Using LDA in Quantum ESPRESSO 7.5, we searched for the biaxial strain in the (001) plane at which the minimum direct gap of ZrTiPb2O6 (P4mm) came to 1.901 eV, within 0.007 eV. We were able to run the calculations at -0.5, 0, +0.5 and +1 % and at no other settings.

The first run, at +1 %, gave 1.861 eV. Since the first run had been at the end of the available settings and its value was too low, the remaining candidates all lay on one side. Running 0 % next gave 1.942 eV.

A linear estimate from the last two runs put the target at about +0.51 %. The closest setting available was +0.5 %, and the run there gave 1.899 eV. Since this lay within the tolerance, no further runs were needed, and three runs had been made in total.